Which of 9 crystals of space group Cmmm reaches a degree of spin polarisation near the Fermi level of 79 %, within 2 %? Each candidate is calculated in turn with LDA (VWN) in FLEUR. The geometries come from an earlier relaxation with PBEsol. Each candidate's mean atomic mass, known beforehand, is given below.

```
candidate,mean atomic mass (u)
MnNi2Pt3Ru2,120.0
MnNi2Pt,91.9
MnFe2Ni5,57.5
NbVO4,34.6
MnCr2Ni2Pt3,107.7
FeCo,57.4
MnFePdPt,103.1
Ni2PdPt,104.7
Fe2PdPt,103.3
```

Earlier results for crystals of space group Cmmm show that those with a higher mean atomic mass mostly have a lower degree of spin polarisation near the Fermi level. The choice of candidate follows this rule.

The first candidate is MnFePdPt, with a degree of spin polarisation near the Fermi level of 26 %.

This result is too low, so a crystal with a lower mean atomic mass is taken next: FeCo, with a mean atomic mass of 57.4 u. It gives 61 %.

Since the result is too low, NbVO4 is taken next, with its lower mean atomic mass of 34.6 u. It gives 79 %.

With this value inside the tolerance, the search is complete after three runs.